### The in-plane stress of Ba2YNbO6 (Fm-3m) as a function of the biaxial strain in the (111) plane

We seek the biaxial strain in the (111) plane at which Ba2YNbO6 (Fm-3m) has an in-plane stress of −2.546 GPa. A deviation of 0.500 GPa is accepted. The in-plane stress is calculated with rev-vdW-DF2, using CP2K 2026.2. Calculations are available only at the following settings: -2, -1, +1 and +2 %.

The first run, at +2 %, gives 5.016 GPa. So far the result is too high. It is known that more stretching needs more tensile stress. The search therefore moves to −1 %. The value there is −2.696 GPa. This is within the tolerance. No further run is needed.